Using PBE in Quantum ESPRESSO, we look for the strain along [11-20] under uniaxial stress at which AlN (wurtzite) reaches a minimum direct gap of 4.17 eV, allowing a deviation of 0.01 eV. The crystal structures used here had been relaxed beforehand with PBEsol. The calculations can only be run at the following settings: -2.4, -1.6, -0.8 and 0 %.

A first calculation at -2.4 % yields 4.32 eV. Since the first run, made at the end of the range, gave a value that was too high, every setting that could lower it lies on the same side. We take -1.6 % next and find 4.28 eV.

Drawing a straight line through the last two results, we expect the target near +0.60 %. We run the closest available setting, 0 %, and obtain 4.17 eV. The result therefore meets the target of 4.17 eV within the tolerance, and we end the search.